### Searching films that contain silicon for a given work function

Which of 11 films that contain silicon has a work function of 4.711 eV, within 0.040 eV? This is answered by calculating the work function of one candidate at a time, with PBEsol in GPAW. Listed below is the mean nearest-neighbour distance for each candidate, known from calculations carried out earlier.

```json
[
  {"candidate": "MoSiC2(11-20)", "crystal structure": "R3m", "film": "4.6 Å", "mean nearest-neighbour distance (Å)": 1.8734},
  {"candidate": "NbSi2(0001)", "crystal structure": "P6_222", "film": "4.4 Å", "mean nearest-neighbour distance (Å)": 2.5434},
  {"candidate": "TiPtSi2(100)", "crystal structure": "Pmn2_1", "film": "7.1 Å", "mean nearest-neighbour distance (Å)": 2.4577},
  {"candidate": "Ta3Si4Ge2(001)", "crystal structure": "–", "film": "13 Å, Si at the surface", "mean nearest-neighbour distance (Å)": 2.5641},
  {"candidate": "Si2C(001)", "crystal structure": "Fd-3m", "film": "4.0 Å", "mean nearest-neighbour distance (Å)": 1.9818},
  {"candidate": "HfMoSi(001)", "crystal structure": "Pnma", "film": "8.1 Å", "mean nearest-neighbour distance (Å)": 2.5644},
  {"candidate": "TiSi2(001)", "crystal structure": "Fddd", "film": "6.4 Å", "mean nearest-neighbour distance (Å)": 2.5365},
  {"candidate": "TiTaSi2(11-20)", "crystal structure": "P-6m2", "film": "5.8 Å", "mean nearest-neighbour distance (Å)": 2.5238},
  {"candidate": "Hf2Si3Ge(100)", "crystal structure": "C2", "film": "8.8 Å", "mean nearest-neighbour distance (Å)": 2.6075},
  {"candidate": "NaAlSi(100)", "crystal structure": "P4/nmm", "film": "12.3 Å", "mean nearest-neighbour distance (Å)": 2.7031},
  {"candidate": "Ni2SiGe(100)", "crystal structure": "Pmn2_1", "film": "5.1 Å", "mean nearest-neighbour distance (Å)": 2.2711}
]
```

Within films that contain silicon, previous results show an opposite trend between the two properties: as the mean nearest-neighbour distance increases, the work function mostly decreases. The next candidate is chosen with this in mind.

The first candidate is TiSi2(001), and its work function comes out as 3.834 eV.

That is below the target. The next candidate therefore has a smaller mean nearest-neighbour distance: Si2C(001), at 1.9818 Å, which gives 4.233 eV.

The last result is too low, so a crystal with a smaller mean nearest-neighbour distance is next: MoSiC2(11-20), whose mean nearest-neighbour distance is 1.8734 Å. It gives 4.723 eV.

This is the crystal that was looked for, found after three runs.